We look for the biaxial strain in the (0001) plane that brings the band gap of SiO2 (P3_221) to 5.710 eV, with a tolerance of 0.010 eV. The calculations use PBE as implemented in SIESTA 5.4.2. The choice is restricted to the settings -4.5, -3, -1.5 and 0 %, since runs are possible at these values only.

At 0 %, the starting point, the result is 5.680 eV. Next came -1.5 %, which gave 5.754 eV. It was chosen because the first run, made at the outermost setting, had produced a value that was too low, leaving only the settings on one side. Settings -1.5 % and 0 % are neighbours, and the target of 5.710 eV lies between their results. Both are outside the tolerance, so the search ends here without success. Of the two, 0 % is closer, at 5.680 eV. Joining the two results with a straight line suggests the target would be reached at about -0.6 %.